Worked example: choosing among films that contain gallium by electron affinity

Using PBE calculations in VASP, one crystal at a time, we look among 9 films that contain gallium for an electron affinity of 3.595 eV, within 0.040 eV.

We start from what earlier calculations have already established, namely the band gap of each candidate, given in the table that follows.

| candidate | crystal structure | film | band gap (eV) |
|---|---|---|---|
| Ga3SbAs2(11-20) | P3m1 | 6.3 Å | 0.291 |
| GaInTe2(11-20) | R-3m | 8.6 Å | 0.153 |
| GaBiO3(001) | C2/m | 6.9 Å | 2.226 |
| GaBPN(11-20) | R3m | 6.4 Å | 1.248 |
| GaAlN2(11-20) | P3m1 | 4.8 Å | 1.518 |
| TaGaC2(11-20) | R3m | 8.6 Å | 0.574 |
| Al3Ga3Sb3As2P(10-10) | P31m | 12.5 Å | 0.644 |
| Ga4As3P(11-20) | R3m | 10.1 Å | 0.879 |
| GaInN2(11-20) | P3m1 | 5.1 Å | 0.552 |

Earlier results for films that contain gallium show that band gap and electron affinity mostly move in opposite directions, so that a larger band gap tends to go with a smaller value of electron affinity. We use this to guide the choice among the candidates. Beginning with GaInTe2(11-20), we find 4.833 eV. The value lies above the target, so the next candidate should have a larger band gap. We take GaAlN2(11-20), with 1.518 eV, and obtain 3.924 eV. Joining the last two results by a straight line, we expect the target near a band gap of 2.012 eV. The closest remaining candidate is GaBiO3(001), at 2.226 eV, which yields 3.116 eV. We now check whether any candidate remains worth computing. The results collected so far, interpreted through the rule that guided the search, indicate that the wanted crystal has a band gap between 1.518 eV and 2.226 eV. Among the untried candidates there is none with a band gap in that range, so the search for 3.595 eV ends here after three runs. The closest value we reached was 3.924 eV, belonging to GaAlN2(11-20).